Question: which of the 8 crystals of four elements has a formation energy of -1.21 eV/atom, within 0.09 eV/atom? I calculate the formation energy with MACE-MPA-0+D3(BJ) in MACE, one candidate at a time. The volume per atom of every candidate is known from earlier calculations. I list them here.

```
candidate            volume per atom (Å³)
SrCaTi2O6 (I-42m)                    11.6
K2LaYTe4 (C2/m)                      36.1
Hf2GeN2O3 (Cmc2_1)                   13.2
Ga2In2Sb3As (Cm)                     30.2
YAl2BiO6 (I-42m)                     10.6
WMoTeS3 (Imm2)                       19.5
Y5Sc3In4N12 (I-4m2)                  13.1
HfGe5N4O6 (Cm)                       11.5
```

Among crystals of four elements, a larger volume per atom has mostly gone with a higher formation energy in earlier results, so I let the volume per atom guide my choice.

Run 1 is YAl2BiO6, giving -2.92 eV/atom.

Too low. I switch to a larger volume per atom, choosing Ga2In2Sb3As at 30.2 Å³: -0.11 eV/atom.

Taking the last two results as a straight line, the target lies at a volume per atom near 22.5 Å³, so I calculate WMoTeS3 (19.5 Å³) next: -0.71 eV/atom.

Linear estimate: a volume per atom of about 10.6 Å³. Among the remaining crystals HfGe5N4O6 comes closest at 11.5 Å³. It gives -1.26 eV/atom.

This is the crystal I was looking for, and the search ends after four runs.